Finding the strain along [010] under uniaxial stress that gives Si4Sn3C (Pm) a chosen volume per atom

This search looks for the strain along [010] under uniaxial stress that gives Si4Sn3C (Pm) a volume per atom of 22.03 Å³ ± 0.02 Å³. The runs are made with PET-MAD-S 1.6 in UPET 0.3.1. The available settings are limited to 0, +1, +2 and +3 %.

The first run is at +2 % and gives 22.06 Å³.

So far the value is too high. It is known that stretching a crystal usually gives it more volume. This points to +1 % as the next setting. The result is 21.97 Å³. The settings +1 % and +2 % are neighbours. The target 22.03 Å³ lies between their results. Neither result is within the tolerance. The closest is +2 %, with 22.06 Å³. A straight line between the two results reaches 22.03 Å³ at about +1.7 %.